We look for the biaxial strain in the (001) plane that brings the minimum optical phonon frequency of Al2NiRu (P4/mmm) to 170.59 cm⁻¹ within 0.70 cm⁻¹, calculating with PET-OMat-S in UPET. The possible settings for a run are limited to -3, -2, -1 and 0 %, so the answer has to be found among these values.

The first run, at 0 %, gives 160.71 cm⁻¹. The starting setting was the most extreme one available, and the value it produced was too low. It follows that the answer must lie among the settings on one side only. The next step therefore takes -2 %, with the result 170.46 cm⁻¹. The result lies close enough to the target of 170.59 cm⁻¹, and the search stops after two runs.